Goal: the thickness of a film with (10-10) faces where Ca2PbF6 (P-3m1)'s ionisation energy comes to 6.33 eV, within 0.03 eV. Calculations are done with RPBE in SIESTA. Before these calculations, the structures were relaxed with PBE. The available settings are 3.5, 7, 10.4 and 13.9 Å, and no others.

At 7 Å, the first run gives 6.57 eV.

Too high. One point cannot show the direction. We try 13.9 Å and get 6.32 eV. This is within the tolerance of the target value. We stop here after two runs.